We want to know the biaxial strain in the (001) plane for which the static permittivity of Ba2LaTaO6 (C2/m) comes to 33.5 within 0.4. Calculations with r2SCAN+D3(BJ), carried out in the unnamed plane-wave code, will tell us. You are limited to the settings -3, -2, -1 and 0 %, and no runs can be made at values in between.

The first calculation, at 0 %, yields 36.2.

Since the first run already sat at an end of the range and came out too high, the search can only move the other way. -1 % gives 33.2. This meets the target of 33.5 within the tolerance, and the search is complete.